At which biaxial strain in the (001) plane does the maximum zone-centre phonon frequency without LO shift of GaP (zinc blende) reach 376.40 cm⁻¹, within 0.60 cm⁻¹? This is answered with rSCAN calculations in GPAW 26.7.0. The available settings are limited to -1, -0.5, 0, +0.5 and +1 %.

The search begins at 0 %, with a result of 370.07 cm⁻¹. Too low. With one run the direction is unknown, so a second run is made at +1 %: 365.05 cm⁻¹. The last two runs, joined by a straight line, put the target near -1.26 %. The run at -1 %, the closest setting available, gives 376.06 cm⁻¹. The result lies within tolerance. Total: three runs.